The aim is to find the strain along [010] under uniaxial stress at which the band gap of GaCuAsCl (Cc) reaches 0.236 eV, within 0.006 eV. This is determined with PBE calculations in GPAW. Runs are available at -1.5, -0.75, 0, +0.75 and +1.5 % and at no intermediate or further settings.

Starting at +0.75 %, the calculated value is 0.265 eV. The value is above the target, and the direction of change is not yet known, so a second run is done at −0.75 %, giving 0.323 eV. A straight line through the last two runs reaches the target at about +1.50 %. The nearest available setting is +1.5 %, which gives 0.237 eV. This is sufficiently close to the target of 0.236 eV, so the search ends after three runs.